The aim here is to find the biaxial strain in the (001) plane at which Rb2BrCl (P4/mmm) has a minimum direct gap of 4.135 eV, within 0.008 eV. The calculations use PBE in Quantum ESPRESSO 7.5. Keep in mind that results exist only at -1.5, 0, +1.5 and +3 %.

The first run, at 0 %, gives 4.188 eV.
Too high so far. To see which way the value moves, we add a run at +1.5 %, which gives 4.135 eV.
It is within the tolerance, so the search is done after two runs.